Which of 15 crystals of space group C2 has a transverse speed of sound of 3.2 km/s, within 0.1 km/s? To answer this, the transverse speed of sound is computed for each candidate in turn, with PBEsol in GPAW. Known values of the mean atomic mass for all candidates are given in the table.

```
candidate      mean atomic mass (u)
Si2GeO6                          25
GeC3O8                           20
Li2Ga2TeS3                       47
Ge2SnO6                          40
Si3SnO8                          28
Ga2Cu2TeS3                       61
Al3GaFe2                         44
Al3GaRu2                         59
Ga4Ag2As2SeS3                    68
ScInSi2O7                        30
HfTiSe2S2                        75
Li2Ga2TeSe3                      65
HfSnSe2S2                        87
Nb6As5P                          80
Mg2Ge2SbAs2P                     62
```

The choice was guided by a trend found in earlier results for crystals of space group C2: where the mean atomic mass is higher, the transverse speed of sound is mostly lower.

Starting with Si3SnO8, the calculated value is 2.8 km/s. The result lies below the target, so GeC3O8, whose mean atomic mass is lower at 20 u, is calculated next. It yields 4.6 km/s. By a straight line through the last two points, the target corresponds to a mean atomic mass of about 26 u. Si2GeO6, with 25 u, is the closest of the remaining crystals and gives 3.2 km/s. Its value lies within the tolerance, and it is thus the crystal sought.